At which biaxial strain in the (10-10) plane does the in-plane stress of SiC (wurtzite) come to -3.850 GPa, within 0.900 GPa? Calculations with PBEsol+D3(BJ) in GPAW 26.7.0 answer this. Only the settings -1.5, -0.75, +0.75 and +1.5 % are available for this search.

The search begins at +0.75 %, which yields 4.156 GPa.

The value so far is too high. Since more stretching needs more tensile stress, the search moves to -0.75 %, which gives -4.347 GPa.

With this result inside the tolerance, the search concludes after two runs.

The runs, interpolated, reach exactly -3.850 GPa at about -0.662 %.